### Search over biaxial strain in the (10-10) plane for a prescribed strain normal to the plane of SrAuAs (P6_3/mmc)

At which biaxial strain in the (10-10) plane does the strain normal to the plane of SrAuAs (P6_3/mmc) come to −0.999 % within 0.200 %? This was determined from a series of PBE calculations performed with VASP. Runs are available at -3, -1.5, +1.5 and +3 % and at no other settings.

Starting at −1.5 %, we obtain 0.921 %. Because a crystal that is stretched in a plane usually gets thinner across it, a result that is too high points towards +1.5 %. The calculation at that setting gives −0.866 %. This meets the target within the tolerance, and the search is therefore complete.